For BaSrTi2O6 (I4mm), the question is which strain along [100] under uniaxial stress gives a mean nearest-neighbour distance of 2.0892 Å, within 0.0010 Å. Calculations with PBEsol, run in VASP, are used to answer it. The runs were limited to -2, -1, 0, +1 and +2 %, and any answer has to be chosen from among these settings.

At 0 %, the starting point, the result is 2.0822 Å.

Because stretching a crystal usually moves its atoms apart, a result that is too low tells us which side to search on. The next run uses +2 % and gives 2.0953 Å.

Drawing a straight line through the last two points gives about +1.1 % for the target. The nearest setting we can use is +1 %. It gives 2.0889 Å.

This is within the tolerance, so the search ends here.